The question is which of 10 films that contain bismuth reaches a work function of 4.48 eV, within 0.06 eV. I compute the candidates one by one with PBE in Quantum ESPRESSO 7.5. Earlier calculations provide the mean nearest-neighbour distance for each candidate, as follows.

| candidate | crystal structure | film | mean nearest-neighbour distance (Å) |
|---|---|---|---|
| Ga2InBi3(100) | I-4m2 | 9.3 Å | 2.814 |
| VMnBi2(11-20) | P-3m1 | 4.2 Å | 2.811 |
| Ca2Bi(100) | I4/mmm | 12.1 Å | 3.243 |
| GaInBi2(001) | – | 15 Å, Bi at the surface | 3.044 |
| GaNi2Bi(100) | Pmn2_1 | 8.1 Å | 2.489 |
| Ba2InBi(110) | Amm2 | 3.6 Å | 3.293 |
| VBiN2F2(010) | Cmmm | 3.8 Å | 1.993 |
| NaYBi(100) | I4/mmm | 9.0 Å | 3.174 |
| Li2AgBi(0001) | – | 8 Å, Ag at the surface | 2.673 |
| TlBi(110) | zinc blende | 12.4 Å | 3.006 |

I chose candidates with this in mind: among films that contain bismuth, earlier results show that the work function is mostly smaller where the mean nearest-neighbour distance is larger.

1. My first calculation is for Ba2InBi(110) and gives 2.49 eV.
2. To bring the value up, I pick GaNi2Bi(100), with a smaller mean nearest-neighbour distance (2.489 Å), and get 4.34 eV.
3. The last result falls short, so I turn to VBiN2F2(010), whose mean nearest-neighbour distance of 1.993 Å is smaller. This gives 5.18 eV.

The search ends here with no match. Judging by what I have computed and by the rule I followed, the mean nearest-neighbour distance should lie between 1.993 Å and 2.489 Å. Among the candidates I have not yet tried, none lies there. Of all the crystals I did compute, GaNi2Bi(100) came closest, with 4.34 eV.